Here the pressure is varied until the Drude plasma energy of Sn (I4_1/amd) comes to 9.708 eV, allowing 0.030 eV either way. Each run is a PBEsol calculation in the unnamed plane-wave code. Runs can be set up at 0, 2, 4, 6 and 8 GPa, but not at any setting other than these.

The first calculation is at 0 GPa and yields 9.186 eV. At an end of the range, the first value was too low. There is nothing further out to try, so the search steps inward to 2 GPa, where the value is 9.356 eV. The linear estimate from the last two runs is about 6.1 GPa. The nearest setting I can use is 6 GPa, and it gives 9.621 eV. Drawing a straight line through the last two points puts the target near 7.3 GPa. I used 8 GPa, the closest available setting, and got 9.717 eV. At 8 GPa the result, 9.717 eV, is close enough to 9.708 eV, so the search ends after four runs.

To keep track, this table collects each run mentioned above in chronological order.

| pressure (GPa) | Drude plasma energy (eV) |
|---|---|
| 0 | 9.186 |
| 2 | 9.356 |
| 6 | 9.621 |
| 8 | 9.717 |